**Screening crystals that contain gallium by Young's modulus**

The question was which of 14 crystals that contain gallium reaches a Young's modulus of 87.74 GPa within 5.00 GPa, and we answered it by calculating one candidate at a time with SevenNet-l3i5 in SevenNet. Earlier calculations give the mean nearest-neighbour distance of each candidate, listed below.

```
candidate	structure	mean nearest-neighbour distance (Å)
AlGa4SbP4	Cm	2.41
Al2GaBAs4	Cm	2.29
Al2GaInSb2As2	Cc	2.58
Al2Ga5BiO12	R3	1.95
Al5Ga7C3	P1	2.08
AlGa4SbAs3P	Cm	2.47
Zn3Ga2O6	R3m	1.98
Hf8Al3Ga	P422	2.80
Ga5InSb3As2P	Cm	2.53
YGaN2	P3m1	2.04
GaAg6Sb	Pmm2	2.92
LuGaIn2O6	R3	2.08
MgGa3Ni4	R-3m	2.50
Sc4AlGaN6	Cm	1.99
```

The choice is guided by earlier results for crystals that contain gallium, in which a larger mean nearest-neighbour distance mostly came with a lower Young's modulus.

For GaAg6Sb, the first candidate, the Young's modulus is 28.41 GPa.

As this falls short of the target, we moved to Ga5InSb3As2P, a crystal with a smaller mean nearest-neighbour distance (2.53 Å), which gives 60.26 GPa.

The last two results, taken on a straight line, call for a mean nearest-neighbour distance near 2.19 Å, and the best match remaining, Al2GaBAs4 with 2.29 Å, gives 78.55 GPa.

This is too low, so we turned to a crystal with a smaller mean nearest-neighbour distance: Al5Ga7C3, whose mean nearest-neighbour distance is 2.08 Å, gives 41.26 GPa.

Against the rule of thumb, Al5Ga7C3 took the value further from the target, which shows that the mean nearest-neighbour distance alone does not decide the outcome. The search went on. Since the result is too low, we chose Al2Ga5BiO12, whose mean nearest-neighbour distance is smaller at 1.95 Å, and obtained 185.00 GPa.

Joining the last two results by a straight line suggests a mean nearest-neighbour distance of roughly 2.04 Å. The closest remaining candidate is YGaN2, at 2.04 Å, which yields 86.92 GPa.

The result falls within the tolerance, so this is the crystal the search was looking for.